## The minimum direct gap of SrCdF4 (R-3m) as a function of pressure

Calculations with RPBE, run in Quantum ESPRESSO, are used to locate the pressure at which the minimum direct gap of SrCdF4 (R-3m) comes to 5.21 eV, with a tolerance of 0.02 eV. The crystal structures had been relaxed beforehand with PBEsol. Calculations are available at 0, 4, 8 and 12 GPa and at no other settings.

A first calculation is made at 0 GPa and returns 4.83 eV. Too low a value from the first run, made at the end of the available range, leaves only one direction open. The next run therefore uses 8 GPa and gives 5.11 eV.

A linear estimate from the last two results puts the target near 10.9 GPa. The closest setting that can be used is 12 GPa, where the result is 5.21 eV. The target of 5.21 eV is thereby met within the tolerance, after three runs in all.